The in-plane stress of Hf2SiGeO8 (I-4) as a function of biaxial strain in the (100) plane

At which biaxial strain in the (100) plane does the in-plane stress of Hf2SiGeO8 (I-4) reach -4.132 GPa, within 0.700 GPa? I answer this question with calculations using PBE in VASP. Calculations are available only at the following settings: -2, -1, +1 and +2 %.

The first run, at +1 %, gives 3.642 GPa.

The value so far is too high. Since more stretching needs more tensile stress, I move to -1 %, which gives -3.643 GPa. The search ends at -1 % with -3.643 GPa, within tolerance of the target, after two runs.